Candidates are calculated one after another until one has a minimum direct gap of 4.6 eV, within 0.1 eV. The pool holds 12 crystals that contain zirconium. The method is r2SCAN in VASP.

Each candidate has a formation energy from earlier calculations. These values are collected in the table.

| candidate | structure | formation energy (eV/atom) |
|---|---|---|
| ZrNiO3 | R3c | -2.693 |
| Zr3Ge3N8 | P-6 | -0.841 |
| ZrHfSnO6 | P3m1 | -3.065 |
| PbZrO3 | Pnma | -2.755 |
| ZrHf2GeO8 | P2 | -3.288 |
| ZrSi7C8 | P3m1 | -0.258 |
| Cs2ZrZn3F12 | R-3m | -3.125 |
| Zr3HfO8 | P-43m | -3.795 |
| ZrSe2 | I4_1/amd | -1.437 |
| ZrSn2Pb3O9 | P4/mmm | -1.963 |
| SrZrO3 | I4/mcm | -3.635 |
| ZrPdGe | half-Heusler | -0.863 |

Among crystals that contain zirconium, a higher formation energy mostly goes with a smaller minimum direct gap. This rule comes from earlier results. It is used to pick the next candidate.

The first candidate is PbZrO3. Its minimum direct gap comes out as 3.2 eV.

A result that is too low calls for a lower formation energy. The candidate Zr3HfO8 has -3.795 eV/atom. It yields 4.7 eV.

With this result the search is complete after two runs. This crystal is the answer.